The question here is which of 14 crystals that contain magnesium has a band gap of 7.109 eV, to within 0.100 eV. I calculated the band gap of the candidates one after another with PBEsol+D3, using SIESTA. The following table gives the previously calculated formation energy for each candidate.

| candidate | structure | formation energy (eV/atom) |
|---|---|---|
| Mg2HgSe2S | I-4m2 | -0.9696 |
| MgSn3O4 | I4mm | -1.6201 |
| MgCdGe2P4 | I-4 | -0.1955 |
| MgZn2O3 | Cm | -1.9428 |
| MgGaInO4 | R3m | -2.1643 |
| SrMgO4 | I422 | -1.7603 |
| Mg3Zn2CdO6 | Cm | -2.0479 |
| Mg5ZnSe6 | Cmmm | -1.2065 |
| MgCdCl4 | C2/m | -1.6516 |
| MgZnO2 | P-3m1 | -2.2510 |
| MgGeP2 | I-42d | -0.2948 |
| KMgF3 | cubic perovskite | -3.6210 |
| Mg2TeSe | Pmn2_1 | -1.0071 |
| MgSn3O4 | Amm2 | -1.6184 |

Among crystals that contain magnesium, a higher formation energy has in earlier calculations mostly gone together with a smaller band gap, and I relied on this to choose the next candidate.

I started the search with MgGaInO4, whose band gap came out as 1.991 eV.

Since the result is below the target, the next candidate was KMgF3, with a lower formation energy of -3.6210 eV/atom. This gave 7.106 eV.

The crystal thus meets the criterion, and the search was complete after two runs.